Searching among crystals of space group Pm-3m for a chosen band gap

The question here is which of 16 crystals of space group Pm-3m has a band gap of 5.57 eV, to within 0.20 eV. I calculated the band gap of the candidates one after another with HSE06@PBE, using GPAW. All calculations start from structures that I relaxed previously with r2SCAN. The table below gives the known mean atomic mass of every candidate.

```
candidate  mean atomic mass (u)
Ba4Te3S                     121
Pb4TeSe3                    149
K3SeF                        43
K3BrO                        43
Na4Br3Cl                     46
K3IO                         52
Li3ClO                       14
Rb3BrO                       70
CaZn3F8                      32
NaLi3I4                      69
K3TeF                        53
Mg3SiTe                      46
K3SF                         34
Sr3AsBr3                     82
Ca3ZnF8                      28
K3AuO                        66
```

For crystals of space group Pm-3m, previous results indicate that the band gap is mostly smaller when the mean atomic mass is higher. This guided my selection.

The search opened with K3IO, which yielded 2.59 eV. The value falls short of the target. I therefore chose a candidate with a lower mean atomic mass, namely Li3ClO (14 u), and obtained 6.49 eV. A linear estimate from the last two results places the target near a mean atomic mass of 23 u. The nearest remaining candidate is Ca3ZnF8, with 28 u, which gave 7.44 eV. The result for Ca3ZnF8 moved away from the target, contrary to the rule of thumb, so the mean atomic mass is evidently not all that matters. I continued the search nonetheless. With the result too high, I selected Na4Br3Cl, which has a higher mean atomic mass of 46 u. It yielded 5.56 eV. With this result inside the tolerance, I identified this crystal as the one sought.